MACE-MPA-0 calculations in MACE are used to find the share of O replaced by S that gives ZnO (zinc blende) a mean nearest-neighbour distance of 2.0670 Å. A result within 0.0200 Å counts as a match. Only 0, 25, 50, 75 and 100 % can be used as settings.

Starting at 50 % gives a value of 2.1205 Å.

The value is above the target. A second run at 25 % is needed to find the direction. It gives 2.0623 Å.

The result meets the target within the tolerance. No further runs are needed.